The question here is which of 11 aluminium vacancies in crystals that contain arsenic reaches a defect formation energy of 2.459 eV, give or take 0.060 eV. We calculated the defect formation energy one candidate at a time, using PET-OMat-S+D3(BJ) in UPET. We start from the maximum shifts of a host atom of the candidates, which were calculated before:

```
candidate	crystal structure	defect	max. shift of a host atom (Å)
Al4AsP3	Cm	Al vacancy (site 2 of 4), cell of 31 atoms	0.21
Al2GaAs3	P3m1	Al vacancy (site 1 of 2), +1% biaxial strain in the (0001) plane, cell of 53 atoms	0.43
AlGa3As3P	Pm	Al vacancy, cell of 31 atoms	0.35
Al3In2SbAs4	R3m	Al vacancy (site 1 of 3), cell of 29 atoms	0.87
AlGa5As6	P3m1	Al vacancy, cell of 47 atoms	0.37
Al2AsP	P-4m2	Al vacancy, cell of 31 atoms	0.39
Al3In3Sb4As2	P3m1	Al vacancy (site 2 of 3), cell of 47 atoms	0.62
Al3As2P	P3m1	Al vacancy (next to 3 As and 1 P), cell of 23 atoms	0.22
Al4Ga2As3P3	Pm	Al vacancy (site 2 of 4), cell of 23 atoms	0.37
Al6As5P	Cm	Al vacancy (site 3 of 4), cell of 35 atoms	0.41
AlGaInAs3	Cm	Al vacancy (site 2 of 2), cell of 23 atoms	0.60
```

Our choice was guided by earlier results for aluminium vacancies in crystals that contain arsenic, where those with a larger maximum shift of a host atom mostly have a lower defect formation energy.

We started with the Al vacancy in Al2GaAs3, which gives 3.670 eV. The value is above the target, so we picked the Al vacancy in Al3In3Sb4As2, which has a larger maximum shift of a host atom (0.62 Å). Its result is 2.427 eV. That is close enough, so this is the one.